Target volume per atom in crystals of space group Pmn2_1: candidate search

Among 14 crystals of space group Pmn2_1, one with a volume per atom of 14.4 Å³ ± 0.2 Å³ is sought. Each candidate is calculated in turn, using MACE-MPA-0 in MACE 0.3.16. Candidates, with mean atomic mass as already known:

| candidate | mean atomic mass (u) |
|---|---|
| Li3AsO4 | 20.0 |
| MoSiGe | 65.6 |
| GaNi2Bi | 99.0 |
| LaLu2YO6 | 67.4 |
| CaMgO2 | 24.1 |
| YTi2AgO6 | 38.9 |
| Ag3PS4 | 60.4 |
| TiGeO4 | 30.7 |
| CdSeO4 | 42.6 |
| IrRuSi2 | 87.4 |
| Al2CoCu | 44.1 |
| AlHO2 | 15.0 |
| ZrTiSi2 | 48.8 |
| Sc2TiPbO6 | 44.1 |

The choice relies on earlier results for crystals of space group Pmn2_1: where the mean atomic mass is higher, the volume per atom is mostly larger. The first candidate is YTi2AgO6, with a volume per atom of 11.6 Å³. The value is too low. Ag3PS4, with a higher mean atomic mass of 60.4 u, comes next and gives 22.2 Å³. Too high. Next is CdSeO4, with the lower mean atomic mass of 42.6 u, giving 14.3 Å³. This is the crystal that was sought. The search ends.